Which of 12 crystals that contain hafnium has a volume per atom of 17.2 Å³, within 0.3 Å³? Volume per atom is calculated for one candidate at a time with SevenNet-l3i5+D3(BJ) in SevenNet 0.13.0. Each candidate is listed with its known mean atomic mass.

| candidate | structure | mean atomic mass (u) |
|---|---|---|
| SrHfSe3 | P4mm | 100.60 |
| NaSrHfNbO6 | F-43m | 47.80 |
| Ba3Hf2SnO9 | P-3m1 | 68.78 |
| ZrHf3N4Cl4 | Cm | 68.71 |
| HfTi3O8 | Cm | 37.51 |
| Ba2ZrHf2TiPb2O12 | Fmmm | 68.86 |
| Ba7CaHf8O24 | Pm-3m | 70.33 |
| ZrHf3S8 | Pmm2 | 73.60 |
| Hf2NiPtGe2 | P-4m2 | 126.00 |
| Hf2In2O7 | C2/m | 63.51 |
| HfTiO4 | P2_1 | 48.39 |
| ZrHfTi2O8 | P-1 | 41.12 |

Trend used for selection, valid for crystals that contain hafnium: a higher mean atomic mass usually goes with a larger volume per atom, according to earlier results.

ZrHf3S8 is calculated first. Result: 20.2 Å³.

Above target. A candidate with a lower mean atomic mass is taken: Hf2In2O7, mean atomic mass = 63.51 u, giving 15.3 Å³.

A straight line through the last two results puts the target at a mean atomic mass of about 67.42 u. Of the candidates left, ZrHf3N4Cl4 comes nearest, at 68.71 u, and it gives 17.0 Å³.

Search complete: this crystal meets 17.2 Å³.